Locating the share of Al replaced by In that gives AlN (wurtzite) a chosen volume per atom

The aim is to find the share of Al replaced by In at which the volume per atom of AlN (wurtzite) reaches 11.734 Å³, to within 0.300 Å³. Calculations with PBE in Quantum ESPRESSO are used for this. The choice of setting is confined to 0, 25, 50, 75 and 100 %.

First run: 10.667 Å³ at 0 %. Too low at the first, end-of-range setting. That leaves settings on one side only. The next, 50 %, gives 13.227 Å³.

The straight line through the two most recent runs meets the target at about 21 %. At 25 %, the nearest setting, the result is 11.909 Å³. That is close enough to 11.734 Å³, and the search finishes here.